### Finding the biaxial strain in the (001) plane that gives Al3InAs2P2 (Pm) a chosen maximum zone-centre phonon frequency without LO shift

We want to find the biaxial strain in the (001) plane at which Al3InAs2P2 (Pm) has a maximum zone-centre phonon frequency without LO shift of 380.7 cm⁻¹, give or take 0.4 cm⁻¹. To do so, we run calculations with PBE in VASP. Only the following settings can be computed: 0, +0.8, +1.6 and +2.4 %.

The search opens at +2.4 %, with a result of 378.0 cm⁻¹. The first run already used a setting at one end of the available range, and its result came out too low. That leaves only settings on one side to try, so the next run uses +1.6 %. It gives 379.1 cm⁻¹. The last two points, joined by a straight line, suggest about +0.44 %. So the next run is at +0.8 %, the nearest setting, with a result of 380.4 cm⁻¹. This result is within the tolerance, which brings the search to an end.

For reference, all the runs mentioned so far are collected here in the order they were made.

```json
[
  {"strain (%)": 2.4, "max. phonon at Γ, no LO shift (cm⁻¹)": 378.0},
  {"strain (%)": 1.6, "max. phonon at Γ, no LO shift (cm⁻¹)": 379.1},
  {"strain (%)": 0.8, "max. phonon at Γ, no LO shift (cm⁻¹)": 380.4}
]
```